Which of 10 crystals of space group P2/m that contain tellurium has a maximum zone-centre phonon frequency without LO shift of 220.36 cm⁻¹, within 3.00 cm⁻¹? The maximum zone-centre phonon frequency without LO shift is calculated with MACE-MPA-0 in MACE 0.3.16, one candidate at a time.

For each candidate, the mean atomic mass is known in advance. The table lists it.

\begin{tabular}{lr}
\hline
candidate & mean atomic mass (u) \\
\hline
Ge4Te2SeS & 82 \\
Pb4Te2SeS & 149 \\
ZnSnPb2Te4 & 139 \\
Hg4Te2SeS & 146 \\
MgSnPb2Te4 & 133 \\
Co3NiTe4 & 93 \\
Zr2TiSnTe8 & 114 \\
Sn4Te2SeS & 105 \\
HgSnPb2Te4 & 156 \\
IrMoTe2Se2 & 117 \\
\hline
\end{tabular}

Earlier results for crystals of space group P2/m that contain tellurium show that those with a higher mean atomic mass mostly have a lower maximum zone-centre phonon frequency without LO shift. This guides the choice of candidates.

Run 1: Zr2TiSnTe8, with a maximum zone-centre phonon frequency without LO shift of 193.05 cm⁻¹. Below target, so the next candidate is Co3NiTe4, with a lower mean atomic mass of 93 u. It gives 219.00 cm⁻¹. The search ends with this crystal.